Task: find the biaxial strain in the (11-20) plane at which SiO2 (P6_222) has a minimum direct gap of 6.415 eV, within 0.010 eV. The runs use r2SCAN+D4 in VASP 6.6.1. Runs are possible only at -2, -1, 0, +1 and +2 %.

Start at +2 %. The result is 6.314 eV.

The first run sat at an end of the range. Its value was too low. So only the settings on one side are left. We try +1 % next and get 6.414 eV. This is within the tolerance of the target value. We stop here after two runs.